**Search among films that contain germanium for a given ionisation energy**

Among 15 films that contain germanium, a crystal with an ionisation energy of 6.1 eV ± 0.2 eV is sought. Candidates are calculated one by one with HSE06@PBE in GPAW 26.7.0. The calculations used structures previously relaxed with PBE. Values of the band gap from earlier calculations are given for each candidate in the table below.

| candidate | crystal structure | film | band gap (eV) |
|---|---|---|---|
| MgGeN2(100) | Pna2_1 | 13.9 Å | 2.550 |
| Mg2Ge(111) | antifluorite | 14.8 Å | 0.858 |
| SiGe3(11-20) | R3m | 12.0 Å, H-capped | 1.376 |
| ZnGeN2(010) | Pna2_1 | 16.2 Å | 2.839 |
| GeSnO4(001) | P2_1/c | 9.9 Å | 2.024 |
| Sr3Cd3Ge3Te8S4(100) | – | 13 Å, S at the surface | 1.338 |
| GeO2(110) | rutile | 15.9 Å | 2.859 |
| GeC(10-10) | wurtzite | 16.9 Å, H-capped | 3.350 |
| Ge2SnTe2S(010) | Cm | 6.3 Å | 0.938 |
| Si2Ge(100) | C2/m | 11.8 Å, H-capped | 1.580 |
| Ag2GeS3(010) | Cmc2_1 | 10.6 Å | 2.002 |
| Ge2N2O(110) | Imm2 | 5.9 Å | 2.569 |
| ZnGeP2(110) | I-42d | 3.9 Å | 2.044 |
| SrCdGeTe4(100) | – | 13 Å, Te at the surface | 1.113 |
| MgGeO3(001) | C2/m | 17.8 Å | 4.099 |

In earlier results for films that contain germanium, band gap and ionisation energy mostly rise together, with a larger band gap corresponding to a higher ionisation energy. Candidates are chosen accordingly. SrCdGeTe4(100) is taken first. Result: 5.8 eV. Below target, so the next choice is Sr3Cd3Ge3Te8S4(100), with a larger band gap of 1.338 eV. It yields 5.7 eV. With Sr3Cd3Ge3Te8S4(100) the result moved away from the target. The dependence on band gap is only approximate, and further candidates are tried. Since the result falls short of the target, the search turns to SiGe3(11-20), whose band gap is larger, at 1.376 eV. Its result is 4.7 eV. Contrary to the rule, SiGe3(11-20) lies further from the target than the previous candidate, so the band gap does not determine the result alone. Since the result falls short of the target, the search turns to ZnGeP2(110), whose band gap is larger, at 2.044 eV. Its result is 6.2 eV. With a deviation from 6.1 eV inside the tolerance, this crystal is the one sought.